Target: a mean nearest-neighbour distance of 2.2593 Å (tolerance 0.0020 Å) for HfTa3C4 (C2/m), to be reached by adjusting the biaxial strain in the (100) plane. Method PET-OMat-S, code UPET. Only the settings -2, -1, 0, +1 and +2 % are available for runs.

The first run, at 0 %, gives 2.2453 Å. The result so far is too low, and stretching a crystal usually moves its atoms apart. This points to +2 %. Result: 2.2601 Å. This matches the target within tolerance. Two runs in total. Between the runs, an interpolation puts exactly 2.2593 Å at about +1.89 %.